### Share of Al replaced by Si required for a given density of states near the Fermi level of AlRu (CsCl type)

This memo describes a search for the share of Al replaced by Si at which AlRu (CsCl type) has a density of states near the Fermi level of 0.381 states/eV per atom, with a tolerance of 0.030 states/eV per atom. The calculations use optB88-vdW in CP2K. The calculations were performed on structures that had been relaxed beforehand with PBEsol. Only the following settings can be evaluated: 0, 25, 50, 75 and 100 %.

The first run, at 0 %, gives 0.732 states/eV per atom.

The first run used the setting at one end of the available range, and its result was too high. Only settings on one side therefore remain, and the next run uses 25 %. It gives 0.566 states/eV per atom.

Using a linear estimate from the last two runs, the target lies at about 53 %. The nearest available setting, 50 %, gives 0.376 states/eV per atom.

This is within the tolerance of the target, and the search ends.